# A target volume per atom for Ti2SnPb3O9 (P4/mmm): search over the pressure

For Ti2SnPb3O9 (P4/mmm), a volume per atom of 12.492 Å³ is wanted, within 0.040 Å³. The pressure that gives it is found from r2SCAN calculations in VASP. No settings other than 0, 3, 6 and 12 GPa can be used for the runs.

At 6 GPa, a first value of 12.317 Å³ is obtained. The present value is too low. The side to search is set by a known relation: pressure lowers the volume per atom. Accordingly 0 GPa is used. It yields 12.697 Å³. The last two runs are joined by a straight line. It meets the target at about 3.2 GPa. At 3 GPa, the nearest setting, 12.499 Å³ is found. The result is close enough to 12.492 Å³, and the search is complete.